An ionisation energy of 4.572 eV, within 0.003 eV, was sought for PbO (Pmn2_1) by varying the number of layers. All runs were performed with PBE+D3(BJ) in Quantum ESPRESSO 7.5. No settings other than 1, 2, 3 and 4 layers can be used in the calculations.

The first run, at 2 layers, gave 4.612 eV.

As the value was too high and the direction of change was not yet known, a second run was made at 1 layer. It gave 4.715 eV.

Since the last step led away from the target, the setting was changed to 4 layers, on the other side, yielding 4.564 eV.

Since the target falls between the values obtained at 2 layers and 4 layers, the next run was placed at 3 layers, giving 4.571 eV.

At 3 layers, the result of 4.571 eV satisfies the target of 4.572 eV, so that four runs sufficed.

The table below gives every run in the sequence in which it was carried out.

| layers | ionisation energy (eV) |
|---|---|
| 2 | 4.612 |
| 1 | 4.715 |
| 4 | 4.564 |
| 3 | 4.571 |